I searched for the share of S replaced by Se that gave NaInS2 (R-3m) a heat capacity at 300 K of 24.2 J/(K·mol of atoms) within 0.1 J/(K·mol of atoms), calculating each setting with PBEsol in VASP. Runs were possible at 0, 25, 75 and 100 % and at no other settings.

The first run, at 0 %, gave 23.9 J/(K·mol of atoms).
The result from the first run, made at an end setting, was too low. Because no setting existed past that end, the search could only continue in one direction, and 25 % gave 24.2 J/(K·mol of atoms).
With that run inside the tolerance, the search was complete after two runs.